Our goal is a band gap of 1.131 eV for B2SbAs (R3m), within 0.004 eV, and the setting we can change is the strain along [0001] under uniaxial stress. We find it by running mBJ calculations in VASP 6.6.1. Before these calculations, the crystal structures had been relaxed with PBEsol. It helps to know from the start that runs are possible only at -0.75, 0, +0.75 and +1.5 % and at no setting in between.

Our first calculation is at 0 %, and the result is 1.112 eV. We are too low so far. A single run does not show which way to go, so a second run at +1.5 % is needed. It gives 1.050 eV. A linear estimate from the last two runs puts the target at about -0.46 %. The nearest setting we can use is -0.75 %, which gives 1.131 eV. That result lies within the tolerance, and we can stop here. The search took three runs.